Runs with PET-OMat-S in UPET search for the biaxial strain in the (0001) plane that brings the lattice thermal conductivity at 300 K of MgCO3 (R-3c) to 15.51 W/(m K), within 0.20 W/(m K). Runs are possible only at -0.75, 0, +0.75 and +1.5 %.

Run one: 0 %, giving 14.49 W/(m K). That is too low. One run cannot show which way to go, so a second one follows at +1.5 %. It gives 12.26 W/(m K).

From the last two runs, a linear estimate gives roughly -0.69 %. -0.75 % is the nearest setting on offer, and it yields 15.64 W/(m K). That is within the tolerance of the target, so the search ends.